The task is to find the biaxial strain in the (0001) plane at which Ni3IrSi8 (R-3m) has a volume per atom of 13.80 Å³. A result within 0.04 Å³ counts. We use PBE in Quantum ESPRESSO 7.5. The answer must come from the settings we can actually run. Those are -2.4, -1.2, 0, +1.2 and +2.4 %, and only those.

We begin with a run at 0 %. It returns 14.01 Å³. So far the value is too high. Since stretching a crystal usually gives it more volume, the search moves to -1.2 %. That run gives 13.82 Å³. This is close enough to the target of 13.80 Å³. We stop here.